The task: find the biaxial strain in the (001) plane at which Li2Se (antifluorite) has a band gap of 3.08 eV, within 0.01 eV. We use PBE+SOC in SIESTA for each run. Before these calculations, the structures had been relaxed with PBEsol. Keep the available settings in mind. They are 0, +0.5, +1 and +1.5 %, and nothing in between.

The first run, at +0.5 %, gives 3.14 eV.

We are above the target, but one run gives no direction. The second run, at +1 %, gives 3.11 eV.

From the last two runs, a linear estimate puts the target at about +1.50 %. We take +1.5 %, the closest available. It gives 3.08 eV.

Good, that is within the tolerance. No more runs are needed.